Finding the share of In replaced by Ga at which In4SbAs2P (Pmm2) reaches a wanted formation energy

Problem: at which share of In replaced by Ga does the formation energy of In4SbAs2P (Pmm2) reach -0.2358 eV/atom, within 0.0050 eV/atom? I answer this with MACE-MPA-0 calculations in MACE 0.3.16. For the calculations, I am limited to 0, 25, 50, 75 and 100 %.

At 100 % I obtain -0.3035 eV/atom. Starting from the extreme setting gave a value that is too low, so I move inward to 75 %. The result is -0.2753 eV/atom. The straight line through the last two runs crosses the target at about 40 %. I therefore calculate at 50 %, the nearest setting, which yields -0.2328 eV/atom. This is within the tolerance, so the search ends here after three runs.